Task: determine the biaxial strain in the (001) plane for which the mean nearest-neighbour distance of Zn4Cd2Te3S3 (Cm) equals 2.468 Å to within 0.001 Å, using r2SCAN calculations in the unnamed plane-wave code. We may carry out runs at 0, +1, +2 and +3 % and at no intermediate or additional settings.

Starting at 0 %, the calculation gives 2.462 Å.
At present the value is too low. It is known that stretching a crystal usually moves its atoms apart, so the search moves to +1 %. This gives 2.468 Å.
That lies within the tolerance, and the search is complete after two runs.